Question: which of 14 crystals that contain boron reaches a minimum direct gap of 2.774 eV, within 0.100 eV? I answer it one calculation at a time, with HSE06@PBE in GPAW. All structures had been relaxed with rVV10 first. The mean atomic mass of each candidate is already known:

| candidate | structure | mean atomic mass (u) |
|---|---|---|
| AlBN2 | P-6m2 | 16 |
| BN | P-6m2 | 12 |
| B6SbN5 | R32 | 21 |
| AlBN2 | Pmma | 16 |
| InBN2 | Pmma | 38 |
| Al2B2AsN3 | Pmm2 | 24 |
| B6PN5 | R32 | 14 |
| AlGaB2N4 | Pmm2 | 22 |
| AlB3As4 | Amm2 | 45 |
| GaB3P2N2 | Pmm2 | 24 |
| Ga2B2AsN3 | Pmm2 | 35 |
| AgBP2S6 | C2 | 37 |
| AlB3P4 | Amm2 | 23 |
| AlB3N4 | Amm2 | 14 |

Earlier results for crystals that contain boron show that those with a higher mean atomic mass mostly have a smaller minimum direct gap. I use this to choose candidates. I start with BN. Its minimum direct gap comes out at 5.804 eV. The result is above the target, so the next pick has a higher mean atomic mass. That is Ga2B2AsN3, with 35 u, and it gives 1.918 eV. Below target. The next choice is Al2B2AsN3, with a lower mean atomic mass of 24 u, giving 2.039 eV. Too low a result was obtained, and the next candidate, B6SbN5, was picked for its lower mean atomic mass of 21 u. Its result is 1.654 eV. B6SbN5 went the wrong way, contrary to the rule of thumb. The mean atomic mass does not decide everything. The search goes on. Since the value falls short of the target, the next candidate should have a lower mean atomic mass. I chose B6PN5 (14 u) and obtained 2.819 eV. This crystal fits, which ends the search.